# The volume per atom of Ge3SnSe2S2 (Pm) as a function of biaxial strain in the (001) plane

I sought the biaxial strain in the (001) plane at which the volume per atom of Ge3SnSe2S2 (Pm) comes to 23.74 Å³ with a tolerance of 0.05 Å³, running rev-vdW-DF2 calculations in VASP 6.6.1 at several settings. The available data are limited to the settings -1.6, -0.8, 0, +0.8 and +1.6 %.

The run at 0 %, with which I began, gives 23.36 Å³. The value so far is too low. Since stretching a crystal usually gives it more volume, I move to +1.6 %, which gives 23.90 Å³. The straight line through the previous two results meets the target near +1.13 %. I chose +0.8 % as the closest setting and obtained 23.63 Å³. The closest I can get is +0.8 %, which gives 23.63 Å³. The target of 23.74 Å³ lies between the results for +0.8 % and +1.6 %, neighbouring settings with no other available setting between them, and neither is within the tolerance. Joining the two results by a straight line, I find the target at about +1.13 %.